We want the biaxial strain in the (001) plane at which Ba2NbRuO6 (P4/mmm) has a mean nearest-neighbour distance of 2.1934 Å, with a tolerance of 0.0009 Å. Each run is a SevenNet-l3i5 calculation in SevenNet. The available settings are 0, +1, +2 and +3 %. Values between them cannot be run.

The first run, at 0 %, gives 2.1883 Å. The next run uses +2 % and gives 2.1994 Å. This choice follows from two facts: the value so far is too low, and stretching a crystal usually moves its atoms apart. A linear estimate from the last two runs puts the target near +0.9 %. We use the closest available setting, +1 %. It gives 2.1939 Å. This result is within the tolerance, and the search ends after three runs.